This entry determines, by calculations with PBE+D3(BJ) in GPAW, the strain along [001] under uniaxial stress that brings the uniaxial stress of Hf2TeSe2S (Cm) to -1.9 GPa within 0.2 GPa. Results can be obtained at -2.4, -1.2, +1.2 and +2.4 % and at no other setting.

Starting at -2.4 %, one obtains -2.4 GPa.

It is known that more stretching needs more tensile stress. With the current value too low, the appropriate next setting is therefore -1.2 %, giving -1.2 GPa. The target of -1.9 GPa lies between the results for -2.4 % and -1.2 %, which are neighbouring settings, but neither falls within the tolerance. The closer of the two is -2.4 %, at -2.4 GPa. A linear interpolation between them reaches the target at about -1.9 %.